**Picking one of the crystals of space group Pmm2 by its minimum direct gap**

Among 11 crystals of space group Pmm2, which one has a minimum direct gap close to 2.410 eV? We accept anything within 0.080 eV. Each run is a PBEsol calculation in GPAW.

We start from what earlier calculations give us. That is the formation energy of every candidate, listed below.

```
candidate,formation energy (eV/atom)
TiPbSO2,-1.800
Al3GaAs2P2,-0.457
Ba3Ti2SnO9,-2.888
Nb2AgBiO6,-1.879
RbYSO,-2.069
ScInN2,-0.913
Al2In4As3P3,-0.293
Si3Ge4Sn,0.048
Na2Zn2TeC,0.095
Ba3MgSn4O12,-2.172
ZrTiSn2O6,-2.412
```

For crystals of space group Pmm2, a higher formation energy mostly goes with a smaller minimum direct gap. That is what earlier results show. So it guides which candidate we pick.

Take TiPbSO2 first. It gives 0.866 eV.

We fell short. So we pick Ba3Ti2SnO9, which has a lower formation energy of -2.888 eV/atom. The result is 2.709 eV.

Fit a line through the two latest results. It suggests a formation energy of roughly -2.711 eV/atom. Among the rest, ZrTiSn2O6 is closest with -2.412 eV/atom. That gives 1.454 eV.

Here is where the search ends. The results so far, together with the rule we searched by, put the wanted crystal at a formation energy between -2.888 eV/atom and -2.412 eV/atom. None of the untried candidates falls in that window. The closest we got was Ba3Ti2SnO9, at 2.709 eV. That took three runs in total.